Selection of a crystal with a required electronic permittivity from crystals of space group P-3m1

From a set of 10 crystals of space group P-3m1, a crystal with an electronic permittivity of 2.1 (tolerance 0.2) is sought. The calculations are carried out with PBEsol in VASP 6.6.1, for one candidate at a time.

Earlier calculations provide the band gap for every candidate, as given in the following table.

```
candidate     band gap (eV)
Ba2SrZrTi2O9            2.1
Sr3SeS2                 2.1
ZnCd2F6                 2.7
Ce2SnO6                 1.5
KIrS2                   1.2
Rb3BrCl2                4.4
CsInMo2O8               4.2
YF3                     7.7
AlGa2F9                 5.1
Cs6Cu2SO                1.7
```

In earlier results for crystals of space group P-3m1, those with a larger band gap have, for the most part, a lower electronic permittivity. The selection of candidates takes this into account. The first candidate is Sr3SeS2, whose electronic permittivity comes out as 5.1. Too high, so Rb3BrCl2 is tried next, with a larger band gap of 4.4 eV. Its result is 2.5. A linear estimate from the two most recent results places the target near a band gap of 4.8 eV. The closest remaining candidate is AlGa2F9 (5.1 eV), which yields 2.1. This crystal therefore meets the target of 2.1 within the tolerance and is the one sought.